Using PET-MAD-S 1.6 in UPET, the elastic constant C13 is calculated for one candidate after another, in order to find which of 14 crystals of space group P-3m1 that contain selenium reaches 27.83 GPa within 1.00 GPa.

The formation energy of each candidate is known from earlier calculations and is listed below.

```json
[
  {"candidate": "Mg6Te5Se", "formation energy (eV/atom)": -1.06},
  {"candidate": "Y2GaInSe6", "formation energy (eV/atom)": -1.03},
  {"candidate": "As3Se2S", "formation energy (eV/atom)": 0.24},
  {"candidate": "Ag3Bi2AsSe6", "formation energy (eV/atom)": -0.23},
  {"candidate": "MgPb2Se3", "formation energy (eV/atom)": -0.91},
  {"candidate": "Ba2NbSbSe6", "formation energy (eV/atom)": -1.26},
  {"candidate": "Ge3Se2S", "formation energy (eV/atom)": -0.15},
  {"candidate": "CdPb2Se3", "formation energy (eV/atom)": -0.67},
  {"candidate": "P3Se2S", "formation energy (eV/atom)": 0.44},
  {"candidate": "GeSn2Te2Se", "formation energy (eV/atom)": -0.23},
  {"candidate": "Sn3SeS2", "formation energy (eV/atom)": -0.42},
  {"candidate": "Pb3Se2S", "formation energy (eV/atom)": -0.69},
  {"candidate": "Sb3Se2S", "formation energy (eV/atom)": 0.06},
  {"candidate": "Sr3SeS2", "formation energy (eV/atom)": -2.47}
]
```

Since earlier results for crystals of space group P-3m1 that contain selenium show that a higher formation energy mostly accompanies a higher elastic constant C13, this relation serves as a guide in choosing among the candidates.

1. The first crystal calculated is Sn3SeS2, with a result of 41.67 GPa.
2. Since the value is too high, a candidate with a lower formation energy is chosen, namely Y2GaInSe6 (-1.03 eV/atom). The calculation gives 39.07 GPa.
3. As the value exceeds the target, the next candidate should have a lower formation energy. This is Mg6Te5Se, at -1.06 eV/atom, which gives 28.16 GPa.

This crystal therefore satisfies the condition, and the search ends after three runs.